### Searching crystals that contain oxygen for a given minimum direct gap

Here the search is over 11 crystals that contain oxygen for a minimum direct gap of 4.96 eV, allowing 0.06 eV. The calculations are done one at a time with mBJ in VASP 6.6.1. The atomic positions and cell shapes were taken from a prior PBEsol relaxation.

For each candidate, the known mean atomic mass is given in the following table.

| candidate | mean atomic mass (u) |
|---|---|
| Mg2ZnCdO4 (P4mm) | 36 |
| Si2As3PO14 (P1) | 27 |
| ZnSe2O5 (C2/c) | 38 |
| Sc2O3 (R-3c) | 28 |
| Ga2O3 (R-3c) | 37 |
| MgGeO3 (Pnma) | 29 |
| Li8ZrO6 (R-3) | 16 |
| Ga3In3WO12 (R3) | 49 |
| Li2ZrO3 (C2/c) | 26 |
| CuScO2 (P6_3/mmc) | 35 |
| ZnSi2SnO7 (C2) | 32 |

To choose the next candidate, it helps that for crystals that contain oxygen a higher mean atomic mass has mostly gone with a smaller minimum direct gap in earlier results.

The first candidate, CuScO2, gives 2.47 eV. The value is below the target. A crystal with a lower mean atomic mass is needed, so I took Li8ZrO6 (mean atomic mass of 16 u), and it gives 6.30 eV. Fitting a straight line to the last two results suggests a mean atomic mass of about 23 u. Among the remaining candidates, Li2ZrO3 (26 u) is nearest, and it gives 4.99 eV. With 4.99 eV, Li2ZrO3 is within tolerance, and the search stops after three runs.